At which biaxial strain in the (010) plane does the density of Li2NbMnO4 (Imma) hit 4.68 g/cm³, within 0.01 g/cm³? We find out by running PBE calculations in Quantum ESPRESSO. We can run the calculations at -0.75, 0, +0.75 and +1.5 % and at no other settings.

First up is 0 %, giving 4.63 g/cm³. So far the result is too low. We know that stretching a crystal usually lowers its density, so that points to -0.75 % as the next setting. It gives 4.68 g/cm³. That is inside the tolerance, so the search stops here after two runs.